Tuning the minimum direct gap of SnO2 (rutile) by pressure

For SnO2 (rutile), we look for the pressure that gives a minimum direct gap of 1.113 eV within 0.020 eV, using PBE calculations in FLEUR. We take the crystal structures as relaxed with PBEsol and do not relax them again. The setup permits runs at 0, 1.5, 3 and 6 GPa. No intermediate or further settings enter the calculation.

Starting at 0 GPa, we find 0.955 eV.

The value from the first run is too low. That run used an extreme setting, so the search moves to the one side left open and tries 3 GPa. The result is 1.113 eV. That meets the tolerance, so no further run is needed.